The aim was to find the strain along [11-20] under uniaxial stress at which the transverse strain of ZnO (wurtzite) reached 0.54 %, within 0.07 %. Calculations with PET-MAD-S 1.6 in UPET were used. Runs were possible only at -2, -1, +1 and +2 %.

The search started at +1 %, which gave -0.37 %. The last value came out too low. As a crystal that is stretched in one direction usually shrinks across it, the appropriate side was clear, and -2 % produced 0.73 %. Since the results at -2 % and +1 % bracketed the target, -1 % was tried next and gave 0.38 %. Results for the neighbouring settings -2 % and -1 % fell on either side of 0.54 %, both outside the tolerance, so no setting was found. Interpolating linearly gave about -1.5 %. The closest run was -1 %, with 0.38 %.